**Which share of Sc replaced by Al gives ScN (rock salt) the lattice parameter a we want**

At what share of Sc replaced by Al does ScN (rock salt) reach a lattice parameter a of 4.395 Å, to within 0.020 Å? I run PET-MAD-S 1.6 calculations in UPET to answer that. Keep in mind that the setup allows 0, 25, 50, 75 and 100 % and nothing else.

Starting at 50 %, I get a value of 4.302 Å. The value is too low. With only one run I cannot tell the direction, so I try 0 % next and get 4.478 Å. The linear estimate from the last two runs puts the target at about 24 %. At 25 %, the closest setting I can use, the value is 4.401 Å. This lies within the tolerance, so I stop the search.